**Finding the biaxial strain in the (100) plane that gives Hf2CN (Pmmn) a chosen density**

At which biaxial strain in the (100) plane does the density of Hf2CN (Pmmn) reach 13.30 g/cm³, within 0.02 g/cm³? Calculations with PET-MAD-S 1.6 in UPET 0.3.1 answer this. Calculations are available only at -2.4, -1.6, -0.8 and 0 %.

At −1.6 %, the first result is 13.45 g/cm³.

The result so far was too high. Since stretching a crystal usually lowers its density, the next run used −0.8 %. It gave 13.30 g/cm³.

The result lies within the tolerance. No further runs were needed.